Which of 10 crystals of space group I-42m that contain oxygen has a density of 5.315 g/cm³, within 0.080 g/cm³? We calculate the density with SevenNet-l3i5 in SevenNet, one candidate at a time.

The following list shows the mean atomic mass, known for all candidates.

```
candidate  mean atomic mass (u)
KLaSn2O6                  51.14
ZrPbBi2O6                 81.24
Ag2AuAsO4                 68.95
CsLaSn2O6                 60.52
RbLaSn2O6                 55.78
LiLaSn2O6                 47.93
SrNbAl2O6                 33.05
NaLaSn2O6                 49.53
LaScAl2O6                 33.38
SrCaRu2O6                 42.58
```

In crystals of space group I-42m that contain oxygen, a higher mean atomic mass usually comes with a higher density, according to earlier results. The search relies on this. The first calculation treats ZrPbBi2O6 and yields 8.291 g/cm³. The result exceeds the target. We move to a lower mean atomic mass and pick SrNbAl2O6 (33.05 u), which gives 5.332 g/cm³. The value falls within the tolerance, which makes this the crystal the search looks for.